We are looking for a crystal among 14 crystals that contain tungsten whose formation energy is −0.3868 eV/atom, to within 0.0300 eV/atom. Each candidate is calculated with PET-OMat-S in UPET, one after the other. We start from the mean nearest-neighbour distance of each candidate, which earlier calculations provide:

| candidate | mean nearest-neighbour distance (Å) |
|---|---|
| AlW2N (P6_3/mmc) | 2.337 |
| TaAl2W3Mo2 (C2) | 2.577 |
| MnAl2W (P4/mmm) | 2.737 |
| TaCo4Ir2W (Amm2) | 2.579 |
| LaWAs3 (R-3c) | 2.633 |
| Nb5W3 (Cmm2) | 2.786 |
| HfRuWN3 (I4mm) | 2.068 |
| Hf3Al2W3C4 (P-3m1) | 2.293 |
| VWSb2 (P-3m1) | 2.759 |
| WN (P6_3/mmc) | 2.185 |
| TaWC2 (P4/mmm) | 2.210 |
| Au3W5 (Im-3m) | 2.786 |
| NbNiWSi6 (I4mm) | 2.461 |
| Zr2PtWSi4 (Pm) | 2.533 |

Earlier results for crystals that contain tungsten show that those with a larger mean nearest-neighbour distance mostly have a higher formation energy. We use this to guide the choice of candidates.

1. Our first calculation was for NbNiWSi6. Its formation energy is −0.2767 eV/atom.
2. That is too high, so the next candidate should have a smaller mean nearest-neighbour distance. We chose AlW2N, whose mean nearest-neighbour distance is 2.337 Å, and it gives −0.0875 eV/atom.
3. Here the rule of thumb fails. AlW2N moves away from the target, so more than the mean nearest-neighbour distance matters. Since the value is too high, we picked HfRuWN3, which has a smaller mean nearest-neighbour distance of 2.068 Å. The result is −0.3859 eV/atom.

With this value inside the tolerance, the search is complete and this crystal is the answer.